I looked among 11 sheets that contain molybdenum for an electron affinity of 4.519 eV, within 0.070 eV. The electron affinity was calculated for one candidate after another, with rVV10 in the unnamed code.

For each candidate, the mean nearest-neighbour distance is already known from earlier calculations. I collect these values in the following table.

\begin{tabular}{lrr}
\hline
candidate & form & mean nearest-neighbour distance (Å) \\
\hline
WMoTe3S & 2 layers & 2.60 \\
WMoTe2S2 & 2 layers & 2.54 \\
MoO3 & single layer & 1.78 \\
WMoSe4 & 2 layers & 2.57 \\
MoS2 & 2 layers & 2.44 \\
MoTe4Br & 2 layers & 2.81 \\
Mo5Te2Se8 & single layer & 2.59 \\
CoMoTeO6 & 2 layers & 1.88 \\
W2MoS6 & single layer & 2.44 \\
MoTe2 & 2 layers & 2.76 \\
MoSe2 & single layer & 2.57 \\
\hline
\end{tabular}

For sheets that contain molybdenum, earlier results indicate that a larger mean nearest-neighbour distance mostly goes with a smaller value of electron affinity, and I chose the candidates with this in mind.

A first run for WMoSe4 gives 4.064 eV. The result lies below the target, so the next candidate was MoS2, with a smaller mean nearest-neighbour distance of 2.44 Å. Its result is 4.486 eV. I therefore take this crystal as the answer to the search, after two runs in total.